The question was at which thickness of a film with (11-20) faces the mean nearest-neighbour distance of Al2GaInSb4 (R3m) reaches 2.6398 Å, within 0.0020 Å. I answered it with PET-MAD-S 1.6 calculations in UPET. For the setting itself, the options are limited to 4.4, 6.6, 8.8 and 11 Å.

The run at 6.6 Å came first, with 2.6710 Å. Too high, but with only one run I couldn't tell which way to move. A second run at 8.8 Å gave 2.6732 Å. Wrong direction. Going to the other side, at 4.4 Å, gave 2.6401 Å. Since that falls inside the tolerance, no further runs were needed. In total it took three runs.